The question addressed here is what strain along [100] under uniaxial stress gives TaCo2Ru (P4/mmm) a volume per atom of 12.31 Å³, within 0.01 Å³. It is answered by a sequence of LDA calculations in GPAW. Calculations are available only at the following settings: -1.2, 0, +1.2 and +2.4 %.

The first run, at 0 %, gives 12.23 Å³. So far the result is too low. It is known that stretching a crystal usually gives it more volume. The search therefore moves to +1.2 %, which yields 12.27 Å³. Linear estimation from the two latest results suggests a setting of about +2.4 %. The nearest one available, +2.4 %, returns 12.31 Å³. The search concludes after three runs: at +2.4 % the 12.31 Å³ target is met, with 12.31 Å³.